For AlGaSbAs (R3m), the question is which pressure brings the lattice parameter c to 20.5372 Å within 0.0200 Å. Calculations with PBE in GPAW were used to find out. The calculations were limited to the settings 0, 1, 2 and 3 GPa. Any answer therefore refers to one of these values rather than to a point in between.

A first run was made at 0 GPa, and the result is 20.7588 Å. It is known that pressure usually shortens the lattice parameters. As the result up to this point was too high, this pointed towards 1 GPa, which gave 20.6396 Å. The last two runs, joined by a straight line, point to about 1.9 GPa. At 2 GPa, the closest setting to that, the value is 20.5294 Å. The result is within the tolerance of the target, so the search finished after three runs.